# The search for a given elastic constant C11 among crystals that contain gallium

Calculations with PBE in the unnamed code are used to find, among 13 crystals that contain gallium, a crystal with an elastic constant C11 of 78.5 GPa, within 9.0 GPa. The candidates are treated one at a time. For each candidate, the mean nearest-neighbour distance has been determined in previous calculations, as summarised in the table below.

```
candidate   structure  mean nearest-neighbour distance (Å)
Al5GaAs6         P31m                                2.478
Ga2HgSe4          I-4                                2.492
Al4GaAs4P         R3m                                2.451
AlGaCu2O4       P-3m1                                1.898
GaInSe3      P6_3/mmc                                2.629
ScGaAu2S4       P-3m1                                2.357
Ga4SbAsP2         R3m                                2.438
AlGaIn2O6       P-6m2                                1.984
AlGa2SbAs2       P3m1                                2.517
ScGaO3           R-3c                                1.882
BaCaGa4P4       P-3m1                                2.587
MgGa2P2          R-3m                                2.496
GaAuGeSe4         I-4                                2.461
```

The choice of candidates draws on earlier results for crystals that contain gallium, which indicate that a larger mean nearest-neighbour distance mostly goes together with a lower elastic constant C11.

For MgGa2P2, the first crystal considered, the elastic constant C11 comes out as 132.6 GPa. The result is above the target, which points to a crystal with a larger mean nearest-neighbour distance. For GaInSe3, with a mean nearest-neighbour distance of 2.629 Å, the value obtained is 74.0 GPa. With this result, the crystal sought has been found, the target of 78.5 GPa having been met after two runs.